**Target minimum direct gap of SrSnO3 (cubic perovskite): search over the pressure**

The minimum direct gap of SrSnO3 (cubic perovskite) is to be brought to 2.505 eV, within 0.040 eV, by choosing the pressure. Calculations use LDA in VASP 6.6.1. Only the settings 0, 2.5, 5 and 10 GPa are available for calculation.

The first run, at 2.5 GPa, gives 2.706 eV. Too high a value results. A second run at 5 GPa is made to find the direction and gives 2.900 eV. From a straight line through the last two results, the target lies at about −0.1 GPa. The next run is at 0 GPa and gives 2.503 eV. The deviation from 2.505 eV is within the tolerance. In total, the search took three runs.